### Required pressure for a target density in Cs3LuBr6 (Fm-3m)

We need the pressure that brings the density of Cs3LuBr6 (Fm-3m) to 4.222 g/cm³, within 0.020 g/cm³. Runs are made with PBEsol in VASP. The calculations cover 0, 0.5, 1 and 1.5 GPa. No other settings are available.

The first run is at 0 GPa. It gives 3.975 g/cm³.

The value so far is too low. Since pressure raises the density, the next setting is 0.5 GPa. It gives 4.108 g/cm³.

A straight line through the last two runs reaches the target at about 0.93 GPa. The nearest available setting is 1 GPa. It gives 4.223 g/cm³.

The target was 4.222 g/cm³. This result is within the tolerance, so the search stops.

For reference, each run is listed below in sequence.

| pressure (GPa) | density (g/cm³) |
|---|---|
| 0 | 3.975 |
| 0.5 | 4.108 |
| 1 | 4.223 |